This search looks through 10 crystals that contain lead for a volume per atom of 24.096 Å³, within 0.600 Å³. I ran PBEsol calculations in GPAW 26.7.0 for one candidate after another.

Known mean atomic mass of the candidates:

| candidate | mean atomic mass (u) |
|---|---|
| Ga4Pb (P4/nbm) | 97 |
| SnPbF4 (R-3m) | 67 |
| CsPbBr3 (cubic perovskite) | 116 |
| Mg2ZnPbTe4 (Cm) | 104 |
| Li3GaPbTe4 (P-43m) | 90 |
| Sn2Pb2TeSe2S (P4/mmm) | 121 |
| CdPbSb4O12 (P-31m) | 55 |
| Pb2TeSeO6 (Pm) | 72 |
| SiGeSnPb2C3 (P1) | 84 |
| MgPbS2 (P3m1) | 74 |

For crystals that contain lead, earlier results show that a higher mean atomic mass mostly goes with a larger volume per atom, and I choose the next candidate on that basis.

My first calculation was for SiGeSnPb2C3. It gave 17.848 Å³. The result is below the target. Next came Ga4Pb, with a higher mean atomic mass of 97 u, which gave 21.487 Å³. The two latest results, joined by a straight line, point to a mean atomic mass of roughly 106 u. I chose Mg2ZnPbTe4, whose mean atomic mass of 104 u is closest, and got 32.068 Å³. I stopped after three runs without finding the crystal. Given the search rule and my results, its mean atomic mass should lie between 97 u and 104 u, and every untried candidate falls outside that range. The best I reached was 21.487 Å³ for Ga4Pb.